**Screening crystals of space group P4/mmm for a target longitudinal speed of sound**

We search 13 crystals of space group P4/mmm for a longitudinal speed of sound of 5.6 km/s, allowing a deviation of 0.1 km/s. The calculations, one candidate at a time, use r2SCAN in the unnamed code.

From earlier calculations we know the volume per atom of each candidate, and these values are collected in the table that follows.

```
candidate  volume per atom (Å³)
TiMoC2                    10.17
Sc2AlN3                   10.49
Mn4Co3Ni                  11.71
Mn4Co3Pd                  12.40
HfV3N4                     9.56
AlIr2W                    14.14
Y2Sc5GaN8                 12.07
Mn4Co3Pt                  12.38
GaRh5P                    13.93
CoRuMo2                   13.65
TiAlCo2                   12.28
Sr2Ti2O5                  13.02
Nb2SiC                    14.11
```

Since earlier results for crystals of space group P4/mmm show that those with a larger volume per atom mostly have a lower longitudinal speed of sound, we let the volume per atom guide our choice. The calculation for TiAlCo2, our first candidate, yields 7.1 km/s. Since we are above the target, the next candidate should have a larger volume per atom. We choose GaRh5P, whose volume per atom is 13.93 Å³, and get 5.8 km/s. The result lies above the target. Following the rule of thumb, we pick a crystal whose volume per atom is larger, namely AlIr2W (14.14 Å³), and obtain 5.6 km/s. This matches the target of 5.6 km/s, so the search stops after three runs.